Identifying, among crystals that contain gallium, a crystal with the required band gap

To identify, among 12 crystals that contain gallium, a crystal with a band gap of 3.93 eV to within 0.20 eV, DD-RSH-CAM calculations in the unnamed plane-wave code are carried out for one candidate after another. The calculations start from structures that had been relaxed with r2SCAN. The candidates, together with their mean atomic mass, already known, are set out below.

| candidate | structure | mean atomic mass (u) |
|---|---|---|
| Mg2GaAgS4 | I-42m | 44 |
| GaN | wurtzite | 42 |
| GaSe | Pnnm | 74 |
| GaAl3N4 | P6_3mc | 26 |
| Al2Ga3Sb5 | Imm2 | 87 |
| Al2Ga3N5 | Imm2 | 33 |
| NbGaO4 | C2/m | 38 |
| GaAlN2 | Pmc2_1 | 31 |
| Al2Ga3As5 | Imm2 | 64 |
| AlGa7N8 | P3m1 | 39 |
| Al2Ga3P5 | Imm2 | 42 |
| GaIn3O6 | R3 | 51 |

Which candidate to try is decided with reference to crystals that contain gallium, for which earlier work shows that a higher mean atomic mass is mostly accompanied by a smaller band gap.

Starting with GaN, one obtains a band gap of 3.70 eV. To raise the result, a candidate with a lower mean atomic mass is needed, and AlGa7N8 (39 u) is calculated next, giving 4.04 eV. The target of 3.93 eV is matched to within the tolerance, and the search among the crystals stops here.